# Finding the strain along [001] under uniaxial stress that gives MgO2 (Pa-3) the right mean nearest-neighbour distance

At what strain along [001] under uniaxial stress does MgO2 (Pa-3) arrive at a mean nearest-neighbour distance of 1.6884 Å, give or take 0.0008 Å? The search below answers this with WC calculations in SIESTA 5.4.2. Runs are available at -3, -1.5, 0, +1.5 and +3 % and at no other settings.

A first calculation at 0 % yields 1.6967 Å.

So far the result is too high. Physics offers a guide here: stretching a crystal usually moves its atoms apart. Following that hint, the next run uses −1.5 % and yields 1.6884 Å. This is within the tolerance of the target value, so no further runs are needed.